This example shows how to search 10 crystals of space group P-4m2 for a density of states near the Fermi level of 1.4 states/eV per atom, to within 0.1 states/eV per atom, by calculating the density of states near the Fermi level of one candidate at a time with LDA in VASP. A separate method, PBEsol, was used to relax the crystal structures before these calculations were run.

The following table gives the mean atomic mass of each candidate. These values are already known.

| candidate | mean atomic mass (u) |
|---|---|
| CsVCuN2 | 55.08 |
| NiPd2RuGe2 | 86.31 |
| V3Fe3Co2 | 54.78 |
| Sc2Al3Pd3 | 61.26 |
| KVCuN2 | 36.32 |
| RbAlCuN2 | 40.80 |
| RbVCuN2 | 45.59 |
| Fe3Co2Pt3 | 108.83 |
| Co2CuAg3Sn2 | 92.81 |
| MnCoPd3Pt3 | 127.30 |

Earlier results for crystals of space group P-4m2 show that those with a higher mean atomic mass mostly have a higher density of states near the Fermi level. We use this to guide our choice.

The first candidate is RbAlCuN2. Its density of states near the Fermi level comes out as 0.7 states/eV per atom.

Since the value is too low, we look for a higher mean atomic mass. Fe3Co2Pt3 has 108.83 u, and its result is 1.1 states/eV per atom.

That is too low, so we pick a crystal with a higher mean atomic mass: MnCoPd3Pt3, whose mean atomic mass is 127.30 u. It gives 1.4 states/eV per atom.

This is close enough, so this crystal is our answer after three runs.